## Matching of a target ionisation energy within a set of films with (010) faces that contain oxygen

An ionisation energy of 6.999 eV, within 0.200 eV, is sought among 14 films with (010) faces that contain oxygen. For this purpose, the candidates are calculated individually with the unnamed code at the r2SCAN level. Structural relaxation was carried out with PBEsol before the calculations reported here. Values of band gap from earlier calculations are given below for all candidates.

```json
[
  {"candidate": "SbPO4(010)", "crystal structure": "P2_1/m", "film": "14.6 Å", "band gap (eV)": 4.16},
  {"candidate": "NbAlO4(010)", "crystal structure": "Pnc2", "film": "11.5 Å", "band gap (eV)": 3.43},
  {"candidate": "Ta2O5(010)", "crystal structure": "Pmmn", "film": "6.5 Å", "band gap (eV)": 2.43},
  {"candidate": "AlIn2Cu3O6(010)", "crystal structure": "C2/m", "film": "9.5 Å", "band gap (eV)": 0.50},
  {"candidate": "MgZn3O4(010)", "crystal structure": "Cm", "film": "4.9 Å", "band gap (eV)": 2.33},
  {"candidate": "HfTiO4(010)", "crystal structure": "Pc", "film": "4.9 Å", "band gap (eV)": 3.88},
  {"candidate": "SnO2(010)", "crystal structure": "Pbca", "film": "4.8 Å", "band gap (eV)": 2.92},
  {"candidate": "Na2PbO2(010)", "crystal structure": "P2_12_12_1", "film": "13.5 Å", "band gap (eV)": 2.52},
  {"candidate": "In4Te3O3(010)", "crystal structure": "Cm", "film": "6.3 Å", "band gap (eV)": 0.97},
  {"candidate": "GeTe2O6(010)", "crystal structure": "P2_1/c", "film": "10.3 Å", "band gap (eV)": 3.00},
  {"candidate": "TiVO4(010)", "crystal structure": "Pc", "film": "9.1 Å", "band gap (eV)": 0.29},
  {"candidate": "Ba2LaTaO6(010)", "crystal structure": "C2/m", "film": "6.0 Å", "band gap (eV)": 2.73},
  {"candidate": "SrTaNO2(010)", "crystal structure": "Pmc2_1", "film": "17.2 Å", "band gap (eV)": 1.97},
  {"candidate": "Sr3Fe2O5(010)", "crystal structure": "Immm", "film": "3.8 Å", "band gap (eV)": 0.95}
]
```

For films with (010) faces that contain oxygen, a larger band gap has been found in earlier results to go mostly with a higher ionisation energy, and the selection was guided accordingly. For Na2PbO2(010), the first candidate, the ionisation energy is calculated to be 4.134 eV. As the value falls short of the target, a candidate with a larger band gap is chosen, namely SbPO4(010) (4.16 eV), which yields 7.060 eV. This crystal is thus the one sought, and no further candidates were calculated. In total, two runs were made.